## Adjustment of biaxial strain in the (0001) plane to reach the required minimum direct gap of CuH (wurtzite)

The task is to determine the biaxial strain in the (0001) plane that brings the minimum direct gap of CuH (wurtzite) to 1.49 eV within 0.01 eV. All runs use PBEsol in GPAW 26.7.0. Only the settings -2.4, -1.2, 0, +1.2 and +2.4 % can be run.

The search starts at 0 %, which gives 1.42 eV.
Since the result falls short of the target and a single point gives no direction, a probe at +2.4 % follows. It returns 1.35 eV.
A straight line through the last two runs reaches the target at about -2.4 %. The nearest available setting is -2.4 %, which gives 1.49 eV.
The target of 1.49 eV is met within tolerance, and the search stops here.